Which of the crystals that contain niobium reaches the wanted density

Which of 11 crystals that contain niobium has a density of 5.552 g/cm³, within 0.300 g/cm³? The candidates were calculated one at a time with PET-OMat-S in UPET 0.3.1 to answer this. The candidates are listed below together with their mean atomic mass, known in advance.

```
candidate                 mean atomic mass (u)
KNbH3 (cubic perovskite)                 27.01
NbVO4 (I-4m2)                            34.64
TaNb2C3 (I4/mmm)                         67.13
TaNbVC3 (P3m1)                           60.14
NbW2C2N (P3m1)                           83.10
TiTaNb2Ni8 (R3m)                         73.68
NbSbO4 (Cmmm)                            46.44
NbMo2 (CdI2 type)                        94.94
La2TaNbN4 (P-6m2)                        75.96
Nb2Co7 (C2/m)                            66.48
NbW2 (P-3m1)                            153.53
```

Among crystals that contain niobium, a higher mean atomic mass has mostly gone along with a higher density in earlier results, which served as a guide in this search.

Starting with NbMo2, the calculation yields 9.540 g/cm³. Being too high, the result leads to TaNbVC3, a candidate with a lower mean atomic mass of 60.14 u. Its calculation gives 9.430 g/cm³. The value is too high, which points to a crystal with a lower mean atomic mass, and KNbH3, whose mean atomic mass is 27.01 u, yields 3.359 g/cm³. The two most recent results, joined by a straight line, point to a mean atomic mass near 38.98 u, and NbVO4, with 34.64 u the closest of those left, gives 4.454 g/cm³. A linear estimate from the two latest results places the target near a mean atomic mass of 42.29 u, so NbSbO4, whose mean atomic mass of 46.44 u is the closest among those remaining, is next. It gives 5.544 g/cm³. This is the crystal the search was looking for, so no further candidates were examined.